The aim of this part of the work was to locate the pressure for which the density of Al7GaP4N4 (Pm) equals 3.20 g/cm³ within a tolerance of 0.01 g/cm³. The calculations were carried out with PBEsol in VASP. Since runs are possible only at 0, 2, 4 and 6 GPa, the answer is restricted to these values.

At 0 GPa, the initial run gives 3.05 g/cm³. It is known that pressure raises the density. As the current result was too low, this pointed to 2 GPa as the next setting, and the run there gave 3.10 g/cm³. From a linear estimate through the previous two runs, the target should lie at about 6.0 GPa. The closest setting that can be used is 6 GPa, and it gives 3.20 g/cm³. The result is thus within the tolerance, and the search concluded after three runs in total.